Crystals that contain tin screened for a target bulk modulus

This search covers 13 crystals that contain tin. The goal is a bulk modulus of 105 GPa, within 5 GPa. Candidates are calculated one at a time with MACE-MPA-0 in MACE 0.3.16.

For each candidate, the volume per atom is already known from previous calculations. The table collects them.

| candidate | volume per atom (Å³) |
|---|---|
| Zr10AlSnPb6 (P-31m) | 22.9 |
| ZrGe2SnO6 (P4/mmm) | 13.8 |
| Ti2FeSnC (P4/mmm) | 13.6 |
| Ni5Sn (R32) | 12.3 |
| SrAlSn (P6_3/mmc) | 28.7 |
| ScNbSn2O6 (Amm2) | 14.8 |
| Mg4ZrSnO8 (F-43m) | 11.8 |
| Si5Sn3 (Pm) | 25.5 |
| NaTiSnBiO6 (R3) | 12.7 |
| Au2PtSnO4 (P-3m1) | 15.3 |
| Ca6SnPbO2 (Fm-3m) | 23.4 |
| LiSn2SbO6 (R3) | 12.9 |
| Si3Ge5Sn2C10 (C2) | 12.5 |

For crystals that contain tin, earlier results link two properties. A larger volume per atom mostly comes with a lower bulk modulus. We pick candidates with this in mind.

1. The first candidate is Ti2FeSnC. Its bulk modulus comes out as 172 GPa.
2. Too high. We move to a larger volume per atom and choose Zr10AlSnPb6 (22.9 Å³). The result is 108 GPa.

This is the crystal we were looking for. The search stops here.